**Finding the biaxial strain in the (001) plane at which InPt3 (Cu3Au type) reaches a target mean nearest-neighbour distance**

For InPt3 (Cu3Au type), the biaxial strain in the (001) plane is sought at which the mean nearest-neighbour distance comes to 2.810 Å, with a tolerance of 0.002 Å. Each run is an r2SCAN calculation in the unnamed code. Calculations are available only at -1.5, -1, -0.5 and 0 %.

The first run, at 0 %, gives 2.838 Å. It is known that stretching a crystal usually moves its atoms apart. Given a result that is too high, the search continued with -0.5 %, which gave 2.824 Å. A linear estimate from the last two runs places the target near -1.00 %. The closest setting that can be used is -1 %, and it yields 2.810 Å. The value falls within the tolerance, which ends the search after three runs.